Problem: for Ga2Cu (P4/mmm), which biaxial strain in the (001) plane brings the volume per atom to 14.995 Å³ within 0.030 Å³? Each trial is a PBEsol calculation in VASP. The available settings are limited to -2.25, -1.5, -0.75 and 0 %.

At 0 %, the first run gives 15.054 Å³. The value is too high. We know that stretching a crystal usually gives it more volume, so −1.5 % is the setting to try, and it yields 14.750 Å³. Between −1.5 % and 0 % the result crosses the target, so the next setting is −0.75 %. It gives 14.901 Å³. Neither −0.75 % nor 0 % is within the tolerance, although 14.995 Å³ lies between their results. Of the two, 0 % is closer, with 15.054 Å³. Straight-line interpolation puts the target at about −0.29 %.

The complete sequence of runs is given in the table that follows.

\begin{tabular}{lr}
\hline
strain (\%) & volume per atom (Å³) \\
\hline
0 & 15.054 \\
-1.5 & 14.750 \\
-0.75 & 14.901 \\
\hline
\end{tabular}